My aim was a crystal with a band gap of 7.9 eV, within 0.2 eV, chosen from 15 crystals that contain aluminium. I calculated each candidate's band gap in turn with PBE0 in VASP 6.6.1. All structures were first relaxed with PBE, and the calculations start from those. Here is the mean atomic mass of each candidate, known in advance:

```
candidate,structure,mean atomic mass (u)
Al5BN6,R3,19
AlInO3,R3c,38
Al10GaBN12,P1,22
Al2AsP,P3m1,40
Al2Ga3N5,I-4m2,33
GaAlN2,P-4m2,31
Al3In2Sb4As,Imm2,87
YAlB2N4,Pm,24
Al3InSb2P2,Cm,63
Sc2AlN3,I4/mmm,26
ScAl2InN4,Pmm2,34
AlGaInN3,P3m1,42
Y2Al3BN6,P3m1,29
NaAlSi2O6,C2/c,20
La2AlGaO6,R-3,47
```

For crystals that contain aluminium, earlier results show a clear tendency: a higher mean atomic mass mostly comes with a smaller band gap. I let this guide the choice.

1. I started with La2AlGaO6, which gives 6.7 eV.
2. Since the value is too low, I chose ScAl2InN4, with a mean atomic mass of 34 u, which is lower. The result is 3.0 eV.
3. The rule of thumb failed for ScAl2InN4, whose result moved away from the target. So the mean atomic mass is only part of the picture, and I continued. Falling short of the target, I turned to a crystal with a lower mean atomic mass, NaAlSi2O6 at 20 u. It gives 7.9 eV.

With this, the search is over: this crystal is the one I was after.